At which pressure does the volume per atom of In3Cu2Ag5 (Pm) reach 18.467 Å³, within 0.070 Å³? Calculations with PBE in the unnamed plane-wave code answer this. The choice is limited to 0, 1.5, 3 and 6 GPa, since runs are possible only there.

A first run at 0 GPa yields 19.205 Å³. So far the result is too high, and pressure lowers the volume per atom. The search therefore continues with 3 GPa, giving 18.422 Å³. The result is within the tolerance, and no further run is needed. By interpolation, the value 18.467 Å³ itself lies at about 2.83 GPa.